**Finding the biaxial strain in the (111) plane at which MgAg (CsCl type) reaches a chosen density**

Using SevenNet with SevenNet-0, several runs were made to find the biaxial strain in the (111) plane at which MgAg (CsCl type) has a density of 5.94 g/cm³, allowing a difference of 0.01 g/cm³. Calculations can only be carried out at the following settings: -1.5, -0.75, 0, +0.75 and +1.5 %.

The first run, at 0 %, gives 5.89 g/cm³. The current result is too low. From physics it is known that stretching a crystal usually lowers its density. Following this, the next run used -0.75 % and gave 5.94 g/cm³. This result is close enough to the target of 5.94 g/cm³, and the search stops after two runs.